The question addressed was which of 10 crystals of space group Pm would have a density of 2.71 g/cm³ with a tolerance of 0.30 g/cm³. Calculations with PBEsol in GPAW 26.7.0 were performed on one candidate at a time. For all candidates, the mean atomic mass was available beforehand. The values are listed below.

| candidate | mean atomic mass (u) |
|---|---|
| Si3Ge2SnC2 | 46.53 |
| Al2B2P3N | 22.81 |
| Si3Ge12Sn | 67.16 |
| ZrNb2RuSi4 | 61.31 |
| GaAgSeS | 72.16 |
| Zr3HfO8 | 48.35 |
| Cu5AgSn2 | 82.88 |
| Al4C2SO | 22.50 |
| ZnAl2SnN4 | 36.76 |
| Hf4W3MoSi8 | 99.13 |

In earlier results for crystals of space group Pm, crystals whose mean atomic mass was higher mostly also had a higher density. Candidates were chosen with this in mind.

The first calculation, for Cu5AgSn2, yielded 9.40 g/cm³.

To lower the result, a candidate with a lower mean atomic mass was selected, namely Al4C2SO (22.50 u). It gave 2.62 g/cm³.

The value agreed with the target of 2.71 g/cm³, so this crystal was taken as the one sought.